## Matching a target volume per atom within a set of crystals that contain bismuth

We search 9 crystals that contain bismuth for one with a volume per atom of 19.5 Å³ to within 0.4 Å³, running PBE calculations in Quantum ESPRESSO one candidate at a time.

The table below gives the known mean atomic mass of each candidate.

```
candidate,structure,mean atomic mass (u)
Hf3W3BiSb,R3,177.2
Bi4As,I4/mmm,182.2
CoAg2Bi,Heusler,120.9
KSrZrBiO6,F-43m,52.3
Hf6BiSb,P-6m2,175.2
Sr2NbBiO6,I4/m,57.3
InBBiAs,R3m,102.4
V2MnCoBi2,R3m,105.6
La2AlBiO6,R-3,61.0
```

Among crystals that contain bismuth, a higher mean atomic mass has mostly gone with a larger volume per atom in earlier results, which helps us decide what to try.

For KSrZrBiO6, the first candidate, we obtain 14.7 Å³. Since the result is below the target, we pick a crystal with a higher mean atomic mass, namely V2MnCoBi2 (105.6 u). It gives 17.6 Å³. Too low. We move to CoAg2Bi, whose mean atomic mass is higher at 120.9 u, and get 19.3 Å³. That matches the target of 19.5 Å³, so this is the crystal we were looking for, found after three runs.